The aim was to find the biaxial strain in the (0001) plane for which the volume per atom of Hf2Ti3N5 (R-3m) equals 10.333 Å³ within 0.020 Å³. All runs used PBE in VASP 6.6.1. Calculations are available only at the following settings: -1, 0, +1 and +2 %.

At +2 %, the calculation gives 10.721 Å³. Because stretching a crystal usually gives it more volume, a value that is too high indicates on which side the target lies. The next run was therefore made at +1 % and yielded 10.591 Å³.

From a linear estimate based on the last two runs, the target should be reached near -1.0 %. The run at -1 %, the nearest available setting, gives 10.334 Å³. This lies within the tolerance of the target value, and the search therefore stops here.